This problem asks for the strain along [001] under uniaxial stress that brings the minimum direct gap of Mg6ZnCdO8 (P4/mmm) to 3.217 eV, within 0.004 eV. Each run is a PBE calculation in SIESTA. The geometries used here come from a relaxation carried out beforehand with PBEsol. The settings for which runs can be made are limited to -2, -1, 0, +1 and +2 %. Values between or beyond these cannot be calculated.

At 0 %, the first calculation yields 3.265 eV. The value is too high, and with only one run the direction is undetermined. The second run, at +1 %, gives 3.244 eV. A straight line through the last two runs reaches the target at about +2.3 %. The nearest available setting is +2 %, which gives 3.220 eV. This lies within the tolerance of the target value, and no further runs are needed.

The following table records each of the runs described above, in the order in which they were made.

```
strain (%)  minimum direct gap (eV)
0                             3.265
1                             3.244
2                             3.220
```